The task is to find a crystal with a change in volume per atom of 2.669 %, within 0.200 %, among 11 sulfur-doped crystals. The change in volume per atom of each candidate is computed separately with MACE-MPA-0 in MACE 0.3.16. From earlier calculations, the candidates have the following distance to the site's neighbours:

```
candidate	crystal structure	defect	mean distance to neighbours (Å)
Al2GaIn2P5	R3m	S-doped, cell of 30 atoms	2.5224
Li7TaO6	R3	S-doped, cell of 56 atoms	2.3078
AlGa3O6	Cm	S-doped, cell of 30 atoms	2.1765
Y2CBrN3	Cmmm	S-doped, cell of 28 atoms	2.5876
Zr2CN	R-3m	S-doped, cell of 28 atoms	2.4955
ScAlGa4N6	Cm	S-doped, cell of 36 atoms	2.3067
Sc6InN7	C2/m	S-doped, cell of 28 atoms	2.4580
Cd2TeSe	R3m	S-doped, cell of 28 atoms	2.6394
Ca2SiO4	I4/mmm	S-doped, cell of 35 atoms	2.1986
Ti3InN4	Pm-3m	S-doped, cell of 32 atoms	2.4190
Ca3AsCl3	Pm-3m	S-doped, cell of 28 atoms	2.7227
```

For sulfur-doped crystals, earlier results indicate that the change in volume per atom is mostly smaller where the distance to the site's neighbours is larger. The choice of candidates follows this trend.

For S-doped AlGa3O6, the first candidate, the calculation gives 4.169 %. The value exceeds the target, so the choice moves to a larger distance to the site's neighbours. S-doped ScAlGa4N6 (2.3067 Å) gives 2.793 %. The condition is satisfied, and the search is complete after two runs.